The task is to find, among 14 crystals of three elements, one with a maximum zone-centre phonon frequency without LO shift within 30 cm⁻¹ of 194 cm⁻¹. Each candidate requires a separate PBE calculation in VASP 6.6.1. Values of mean atomic mass, already known for all candidates, are as follows.

```
candidate	mean atomic mass (u)
LuCrO3 (R-3c)	54.99
Zn2AlNi3 (P4/mmm)	55.64
ScGaO3 (R32)	32.54
NaRhO2 (Fd-3m)	39.47
Sc4AlN5 (R-3m)	27.68
NaH2N (Fddd)	9.75
Li3GaIn (R3m)	41.07
Na2PdI6 (I4/mmm)	101.53
LaBiS3 (P3m1)	88.81
BaCaO2 (P4/mmm)	52.35
Zr3TiO8 (I-42m)	37.46
KNbO3 (P4mm)	36.00
SnSiO4 (P6_3)	35.13
YSc2N3 (P-3m1)	36.81
```

Earlier results for crystals of three elements show that those with a higher mean atomic mass mostly have a lower maximum zone-centre phonon frequency without LO shift. This guides the choice of the next candidate. Run 1: ScGaO3, 625 cm⁻¹. The value is above the target, which calls for a higher mean atomic mass. Li3GaIn, at 41.07 u, gives 358 cm⁻¹. From a straight line through the two latest results, the mean atomic mass sought is about 46.31 u, so BaCaO2, whose mean atomic mass of 52.35 u is nearest among those remaining, is calculated next. It gives 351 cm⁻¹. Since the value lies above the target, Zn2AlNi3 is chosen for its higher mean atomic mass of 55.64 u. It yields 322 cm⁻¹. Too high. Next: LaBiS3, with a higher mean atomic mass (88.81 u). Result: 248 cm⁻¹. The result exceeds the target. The next candidate has a higher mean atomic mass: Na2PdI6 (101.53 u), giving 203 cm⁻¹. The tolerance is met, and this crystal is the one looked for. The search took six runs.